I used SevenNet-0 in SevenNet 0.13.0 to find which of 10 crystals of space group Cm that contain gold reaches a density of 10.590 g/cm³. The tolerance was 0.200 g/cm³, and each run covered one candidate.

The candidates and their known mean atomic mass:

| candidate | mean atomic mass (u) |
|---|---|
| Sc2Ta2AgAu | 126.11 |
| TiAu4Pt4 | 179.56 |
| La2Al6AuPt | 83.18 |
| Al5Cu3AgAu | 63.04 |
| Sc2Nb2AgAu | 96.76 |
| In5Ag4Au3 | 133.04 |
| Au2HgSiTe3S | 129.68 |
| CaCuAuSn2 | 107.60 |
| Sc2TaNbAgAu | 111.43 |
| K4AgAuBiSb | 99.00 |

The choice was guided by earlier results for crystals of space group Cm that contain gold. In those, a higher mean atomic mass mostly came with a higher density.

The first candidate is Sc2TaNbAgAu. Its density comes out as 9.445 g/cm³. This falls short. Sc2Ta2AgAu has a higher mean atomic mass, 126.11 u, so I tried it next. It gives 10.619 g/cm³. So this is the crystal that meets 10.590 g/cm³.